Which of 9 crystals that contain oxygen has a mean nearest-neighbour distance of 1.60 Å, within 0.02 Å? To find out, we calculate the mean nearest-neighbour distance with MACE-MPA-0+D3(BJ) in MACE 0.3.16, one candidate at a time. Each candidate's mean atomic mass is known in advance, as the table shows:

| candidate | mean atomic mass (u) |
|---|---|
| SrMg2CO (P3m1) | 32.8 |
| ZnCdP2O7 (C2) | 32.0 |
| SrTi2SnO6 (Fm-3m) | 39.8 |
| ZrGeO4 (P-4m2) | 38.0 |
| LaLuAl2O6 (P4/mmm) | 46.4 |
| SrZr2PbO6 (Pmm2) | 57.3 |
| Sr2ZnB2O6 (C2/m) | 32.6 |
| SrCaSn2O6 (Fm-3m) | 46.1 |
| SiO2 (P6_3/mmc) | 20.0 |

The choice is guided by a pattern seen earlier in crystals that contain oxygen. Those whose mean atomic mass is higher mostly have a larger mean nearest-neighbour distance.

We start with SrMg2CO, which comes out at 2.29 Å. The value lies above the target. A crystal with a lower mean atomic mass should help, so SiO2 (20.0 u) is next, giving 1.61 Å. That settles it: this crystal is the one we were after.